In this example we had 12 films that contain phosphorus and wanted to find one with an electron affinity of 4.55 eV, within 0.10 eV. We calculated the electron affinity with r2SCAN in VASP 6.6.1, one candidate at a time. As a first step, done beforehand, the crystal structures had been relaxed with PBEsol. Earlier calculations had given us the band gap for each candidate. The table below lists them.

| candidate | crystal structure | film | band gap (eV) |
|---|---|---|---|
| AlB2PN2(100) | Imm2 | 5.3 Å | 0.6 |
| Ga2PN(11-20) | P3m1 | 3.5 Å | 2.6 |
| KZnP(11-20) | – | 8 Å, K at the surface | 1.8 |
| Li3AgPCl(11-20) | R3m | 14.2 Å | 1.8 |
| Al3As2P(100) | I-4m2 | 9.9 Å | 1.1 |
| Sr2Zn2AsPF2(100) | – | 8 Å, P at the surface | 1.6 |
| AlInAsP(11-20) | R3m | 10.2 Å | 1.2 |
| MgSiP2(010) | Pna2_1 | 12.1 Å | 1.9 |
| AlGa4P5(100) | I-4m2 | 7.7 Å | 1.5 |
| Al5InP6(010) | Cm | 17.6 Å | 1.4 |
| Ba2CuP2S2O6(001) | – | 13 Å, S at the surface | 0.3 |
| Al5As4P(100) | I-4 | 17.8 Å | 0.5 |

Among films that contain phosphorus, a larger band gap had mostly gone together with a smaller electron affinity in earlier results. This pattern helped us decide which candidate to try.

The search started with Ba2CuP2S2O6(001). The calculation gave 6.43 eV. This was too high, so next we chose a crystal with a larger band gap: Al5InP6(010), whose band gap is 1.4 eV. It gave 4.46 eV. This crystal met the target of 4.55 eV within the tolerance, so we stopped.